Screening crystals of space group R3m by effective electron mass

The task was to find, among 13 crystals of space group R3m, one whose effective electron mass was 0.356 mₑ within 0.010 mₑ. Candidates were calculated one at a time with LDA in SIESTA. Each candidate's minimum direct gap, taken from earlier calculations, is given in the table.

| candidate | minimum direct gap (eV) |
|---|---|
| ScSb3Te5S | 0.4 |
| Zn2TeS | 0.3 |
| Al2In3As3P2 | 0.7 |
| Ga4InAsP4 | 0.8 |
| Mg5Se2S3 | 2.7 |
| ZrHfPb2O6 | 2.8 |
| BaTiO3 | 2.3 |
| AgBiNCl | 1.3 |
| MgZn3HgS5 | 1.1 |
| AlGa2In2N5 | 1.3 |
| Cd2SnPb2S5 | 0.6 |
| MgZn3Cd3Se7 | 0.9 |
| Si6Ge | 1.2 |

For crystals of space group R3m, a larger minimum direct gap had mostly come with a larger effective electron mass in earlier results, so the search followed that trend. The effective electron mass of Ga4InAsP4, the first candidate, was 0.114 mₑ. This was too low, so the next candidate had a larger minimum direct gap: BaTiO3, at 2.3 eV. It gave 0.711 mₑ. To bring the value down, we picked MgZn3Cd3Se7, with a smaller minimum direct gap of 0.9 eV, and obtained 0.085 mₑ. Too low: the next choice was AgBiNCl, whose minimum direct gap was larger at 1.3 eV. The result was 0.350 mₑ. This was the crystal being looked for, and the search ended there.